Which of 10 crystals of space group P4/mmm has a density of 8.019 g/cm³, within 0.200 g/cm³? The density is calculated with SCAN in VASP, one candidate at a time. Candidates listed with their known mean atomic mass:

```
candidate  mean atomic mass (u)
NbSeF2                    52.47
NbOF2                     36.73
BaSrHf2O6                 67.79
MgTiAl2O6                 22.21
Hf2InAuO6                 76.48
NbTeF2                    64.63
ZrHfN2                    74.43
La2In8Ir                 126.24
SrCaZr2O6                 40.61
NbSF2                     40.74
```

Earlier results for crystals of space group P4/mmm show that those with a higher mean atomic mass mostly have a higher density. This trend guides the choice of candidates, and it applies only to crystals of space group P4/mmm.

First candidate: La2In8Ir, giving 8.427 g/cm³.

Above target, so a lower mean atomic mass is needed. Hf2InAuO6, at 76.48 u, gives 9.812 g/cm³.

Hf2InAuO6 goes against the expected trend and lands further from the target. The mean atomic mass alone does not decide, and the search goes on. The next candidate, NbTeF2, has a lower mean atomic mass of 64.63 u and gives 4.713 g/cm³.

By linear estimate from the last two results, the target lies near a mean atomic mass of 72.31 u. The closest remaining candidate, ZrHfN2 at 74.43 u, gives 10.582 g/cm³.

A straight line through the last two results puts the target at a mean atomic mass of about 70.15 u. BaSrHf2O6 comes nearest among those left (67.79 u) and gives 8.037 g/cm³.

This matches the target of 8.019 g/cm³ within the tolerance, so the crystal is the one looked for.